Calculations with PBE in VASP are used to find, among 9 crystals of space group P2_1 that contain oxygen, one with a bulk modulus of 112 GPa within 6 GPa. Each calculation treats a single candidate. From earlier calculations, the formation energy of the candidates is as follows.

<table>
<tr><th>candidate</th><th>formation energy (eV/atom)</th></tr>
<tr><td>CsSbH2O4</td><td>-1.2841</td></tr>
<tr><td>CsAsH2O4</td><td>-1.3753</td></tr>
<tr><td>HfSiN2O</td><td>-1.8281</td></tr>
<tr><td>ZrGeO4</td><td>-2.4302</td></tr>
<tr><td>Zr2TeSO2</td><td>-2.2167</td></tr>
<tr><td>HfWO4</td><td>-2.5192</td></tr>
<tr><td>ZrSiN2O</td><td>-1.7722</td></tr>
<tr><td>YNbO4</td><td>-3.1139</td></tr>
<tr><td>TiSiN2O</td><td>-1.7073</td></tr>
</table>

Among crystals of space group P2_1 that contain oxygen, a higher formation energy has mostly gone with a lower bulk modulus in earlier results, and the choice is made accordingly.

The search begins with CsAsH2O4. Its bulk modulus is 17 GPa. Too low a result calls for a lower formation energy. The candidate Zr2TeSO2, at -2.2167 eV/atom, gives 113 GPa. Since this crystal matches the target of 112 GPa, the search concludes with it.